Using HSE06 in VASP, candidates from 10 crystals of space group Cmcm are calculated one after another to find a band gap of 1.34 eV, within 0.20 eV. Structures used here come from an earlier relaxation with PBEsol. Already known for all candidates, the mean atomic mass is listed below.

\begin{tabular}{lr}
\hline
candidate & mean atomic mass (u) \\
\hline
CdSO4 & 35 \\
K2NiAs2 & 57 \\
Li4GeO4 & 18 \\
Na2CuP & 35 \\
TaNbO5 & 51 \\
LiTaO3 & 47 \\
CsLiO & 52 \\
NaNiF3 & 28 \\
Li4SiO4 & 13 \\
LiH2ClO & 12 \\
\hline
\end{tabular}

Guiding the choice is a trend seen in earlier results for crystals of space group Cmcm, where a higher mean atomic mass mostly goes with a smaller band gap.

1. For NaNiF3, the first candidate, the band gap comes out as 6.06 eV.
2. This is too high, so a crystal with a higher mean atomic mass is next: K2NiAs2, with 57 u. It gives 1.47 eV.

That value lies close enough to 1.34 eV, and this crystal ends the search after two runs.